Determination of the share of Ge replaced by Si at which Mg2Ge (antifluorite) attains a prescribed density

The question addressed here is which share of Ge replaced by Si yields a density of 2.52 g/cm³ for Mg2Ge (antifluorite), within 0.06 g/cm³. It is answered by WC calculations in SIESTA. Runs can be carried out at 0, 25, 50, 75 and 100 % and at no other settings.

The initial run is performed at 25 % and gives 2.81 g/cm³. With the value too high and the direction of change not yet known, a second setting, 75 %, is tried. This gives 2.26 g/cm³.

The last two runs define a straight line that meets the target near 51 %. The closest setting that can be used is 50 %, which gives 2.54 g/cm³. Since the deviation from 2.52 g/cm³ is within the tolerance, this setting was accepted and the search was terminated after three runs.